### Finding the pressure that gives ZnSnSb2 (I-42d) a chosen maximum zone-centre phonon frequency without LO shift

Using PBEsol in VASP, we search for the pressure at which the maximum zone-centre phonon frequency without LO shift of ZnSnSb2 (I-42d) comes to 201 cm⁻¹, allowing a deviation of 2 cm⁻¹. Our calculations admit no settings other than 0, 1, 2 and 4 GPa.

At 1 GPa, the starting point, the calculation yields 210 cm⁻¹. Too high a value and only one run leave the direction open. A second calculation at 4 GPa returns 232 cm⁻¹.

A straight line through the two latest runs meets the target near −0.2 GPa. The closest setting on offer is 0 GPa. It returns 202 cm⁻¹. The result is close enough to the target of 201 cm⁻¹, so no further run is needed.